## Screening crystals that contain arsenic for a chosen minimum optical phonon frequency

This section searches 8 crystals that contain arsenic for a minimum optical phonon frequency of 37.8 cm⁻¹, within 2.0 cm⁻¹. Each candidate is calculated in turn with r2SCAN+D3(BJ) in GPAW. Each candidate appears below with its known mean atomic mass.

```
candidate          mean atomic mass (u)
InAs (wurtzite)                    94.9
AsI3 (R-3)                        113.9
GaTlAsP (Pmm2)                     95.0
AsI3 (P6_3)                       113.9
Li2AuAs (Heusler)                  71.4
Al2AsP (R3m)                       40.0
Al3BAs2P2 (P3m1)                   37.9
Li2CuAs (Heusler)                  38.1
```

The choice of candidates is guided by earlier results. For crystals that contain arsenic, those with a higher mean atomic mass mostly have a lower minimum optical phonon frequency. The first run is for Li2CuAs. It gives 64.4 cm⁻¹. The target is lower than this. A higher mean atomic mass is needed. InAs, with 94.9 u, yields 39.7 cm⁻¹. This is within the tolerance. This crystal is the one sought.